The task is to find the pressure at which Si2SnPb5 (P3m1) has a lattice parameter a of 4.53 Å, within 0.01 Å. The calculations use PET-MAD-S 1.6 in UPET. Runs are possible only at 0, 1.5, 3 and 6 GPa.

At 0 GPa, the first calculation gives 4.58 Å.

So far the value is too high. It is known that pressure usually shortens the lattice parameters. This points to 3 GPa as the next setting. The result is 4.47 Å.

By a straight line through the last two results, the target lies at about 1.4 GPa. The nearest setting available is 1.5 GPa. There the result is 4.52 Å.

This meets the target of 4.53 Å. The search took three runs.